## Finding the strain along [001] under uniaxial stress that gives Ba3ZrTi2O9 (P4mm) a chosen volume per atom

We want the strain along [001] under uniaxial stress at which Ba3ZrTi2O9 (P4mm) has a volume per atom of 13.500 Å³, give or take 0.006 Å³, and find it with r2SCAN in VASP. The runs are restricted to -1, -0.5, 0, +0.5 and +1 %. No other settings can be used.

We start at +0.5 %, which gives 13.565 Å³. So far the result is too high, and we know that stretching a crystal usually gives it more volume. That points to −0.5 % as the next setting. It gives 13.502 Å³. This meets the target of 13.500 Å³ within the tolerance, so no further runs are needed.